## Finding the pressure that gives Ba2LaCu3O7 (Pmmm) a target lattice parameter b

Using PBEsol in VASP, I searched for the pressure that gives Ba2LaCu3O7 (Pmmm) a lattice parameter b of 3.8763 Å, within 0.0040 Å. I could only run the calculations at 0, 2.5, 5, 7.5 and 10 GPa.

My first run is at 2.5 GPa and yields 3.8880 Å. Because pressure usually shortens the lattice parameters and the current value is too high, the next setting to try is 5 GPa. It gives 3.8700 Å. Between 2.5 GPa and 5 GPa there is no further setting to try, and the target of 3.8763 Å lies between their results. Neither result is within the tolerance, so I report the closer one, 5 GPa, with 3.8700 Å. Linear interpolation suggests the target would be reached at about 4.1 GPa.